The question taken up next concerns MgTi2O5 (Cmcm): which share of Ti replaced by Sn gives it a density of 4.26 g/cm³, to within 0.09 g/cm³? It is settled by calculations with SevenNet-l3i5 in SevenNet 0.13.0. Calculations are available at 0, 25, 50, 75 and 100 % and at no other settings.

A first calculation is made at 25 % and returns 4.02 g/cm³. With only one value, and that one below the target, the direction of the next step is not yet known. A run at 0 % is therefore added, giving 3.55 g/cm³. The value moved away from the target. A run at 75 %, on the other side, yields 4.86 g/cm³. Fitting a straight line to the last two runs gives an estimate of about 41 % for the target. With 50 % as the nearest available setting, the result is 4.46 g/cm³. Both 25 % and 50 %, adjacent in the list of settings, give results on opposite sides of the target of 4.26 g/cm³, and neither is close enough. The nearer is 50 %, with 4.46 g/cm³. Interpolating linearly between them gives about 39 %.

For reference, the table below lists every run in the sequence in which it was made.

```
share replaced (%)  density (g/cm³)
25                             4.02
0                              3.55
75                             4.86
50                             4.46
```